At which share of P replaced by As does the band gap of GaP (zinc blende) reach 1.2 eV, within 0.1 eV? This is determined by calculations with G0W0@PBE in VASP. Relaxation of the crystal structures had been carried out with PBE in advance. No settings other than 0, 25, 50, 75 and 100 % were considered in the calculations.

A first run is made at 100 %. It gives 0.9 eV.

A value that was too low was obtained in the first run, which used one of the two extreme settings. The remaining candidates all lay on one side, and 75 % was taken next. The result was 1.2 eV. This value lies within the tolerance, so the search was concluded after two runs.